At which biaxial strain in the (10-10) plane does the density of Ni6Si2B (P-62m) come to 7.818 g/cm³, within 0.009 g/cm³? Calculations with PBEsol, carried out in VASP 6.6.1, are used to answer this. Only the settings -0.8, 0, +0.8 and +1.6 % are available for the runs.

A first run is made at 0 %. It gives 7.758 g/cm³. The current value is too low. It is known that stretching a crystal usually lowers its density, so the search continues with -0.8 %, which yields 7.815 g/cm³. This is within the tolerance, and the search ends here.